## Searching crystals that contain oxygen for a specified band gap

Which of 9 crystals that contain oxygen has a band gap of 2.9 eV, within 0.1 eV, is determined by calculating the band gap of one candidate at a time with r2SCAN+rVV10 in the unnamed plane-wave code. For each candidate, the formation energy from earlier calculations is given in the following table.

| candidate | formation energy (eV/atom) |
|---|---|
| AlInCu2O4 (P-3m1) | −1.7351 |
| LaGa2BiO6 (I-42m) | −2.3525 |
| ZnSnO2 (P2_1/m) | −1.3825 |
| Ba2TiPbO6 (Amm2) | −2.7241 |
| Zr2SiGeO8 (I-4) | −3.1484 |
| BaHfAl2O6 (R32) | −3.2150 |
| Sn2Sb2O5 (P-3m1) | −0.8404 |
| MgCO3 (R-3c) | −2.2743 |
| SrPb3O4 (Pm) | −1.6954 |

Earlier results show that for crystals that contain oxygen the band gap is mostly smaller when the formation energy is higher. The choice of candidates follows this trend.

The search begins with Zr2SiGeO8, which gives 4.7 eV. With the value too high, the next choice is LaGa2BiO6, whose formation energy of −2.3525 eV/atom is higher. The calculation gives 2.9 eV. The value is within the tolerance of the target, so this is the crystal that was looked for, and two runs were needed.